**Effect of share of Zr replaced by Hf on the volume per atom of ZrMn2 (P6_3/mmc)**

Target: a volume per atom of 13.73 Å³ for ZrMn2 (P6_3/mmc), within 0.01 Å³. Setting varied: share of Zr replaced by Hf. Method: PBEsol in the unnamed plane-wave code. The data set covers 0, 25, 75 and 100 % and no other settings.

At 100 %, the first run gives 13.49 Å³.

At the end setting of the first run, the value was too low. So the search can only move one way. 75 % comes next, with a result of 13.55 Å³.

A straight line through the last two runs reaches the target at about 0 %. The nearest available setting is 0 %. It gives 13.79 Å³.

Drawing a straight line through the last two results puts the target near 19 %. The closest setting we can use is 25 %. The result is 13.73 Å³.

The target is met within the tolerance. The search ends after four runs.